We want the strain along [100] under uniaxial stress at which the volume per atom of CoAuSn8 (C222) reaches 22.965 Å³, within 0.010 Å³. PBEsol calculations in VASP answer this. The runs exist for -3, -2, -1 and 0 %, and for no other settings.

We begin with 0 %. This gives 23.164 Å³.

Our current result is too high. Because stretching a crystal usually gives it more volume, we choose -2 % next. That run gives 22.972 Å³.

The search ends here. -2 % gives 22.972 Å³, which meets the target of 22.965 Å³.